**The linear thermal expansion coefficient at 300 K of crystals of space group P6_3/mmc and how to select by it**

Which of 13 crystals of space group P6_3/mmc has a linear thermal expansion coefficient at 300 K of 17 ×10⁻⁶/K, to within 1 ×10⁻⁶/K? We calculate the linear thermal expansion coefficient at 300 K for one candidate at a time, using PET-OMAD-S in UPET 0.3.1. The table below lists, for each candidate, the shear modulus obtained in earlier calculations.

```
candidate  shear modulus (GPa)
Na3Sb                       13
GaCuO2                      55
Au                          22
RbAuTe                      16
GaAgO2                      46
AlInO3                      91
K3Bi                         6
ScInO3                      62
GaInO3                      76
CaSe                        10
HfBeSi                     123
K3Sb                         6
SrAuSb                      31
```

Earlier results for crystals of space group P6_3/mmc show that shear modulus and linear thermal expansion coefficient at 300 K mostly move in opposite directions, so that a higher shear modulus tends to go with a smaller value of linear thermal expansion coefficient at 300 K. We use this to guide the choice among the candidates.

For ScInO3, our first candidate, the result is 6 ×10⁻⁶/K.

Since the result is too low, we choose SrAuSb, whose shear modulus of 31 GPa is lower. The calculation gives 12 ×10⁻⁶/K.

This is too low, so we turn to a crystal with a lower shear modulus: Na3Sb, whose shear modulus is 13 GPa. It gives 28 ×10⁻⁶/K.

A linear estimate from the last two points places the target at a shear modulus of roughly 25 GPa. We therefore take Au (22 GPa), the nearest of those left, and obtain 16 ×10⁻⁶/K.

This crystal is therefore the one we were looking for.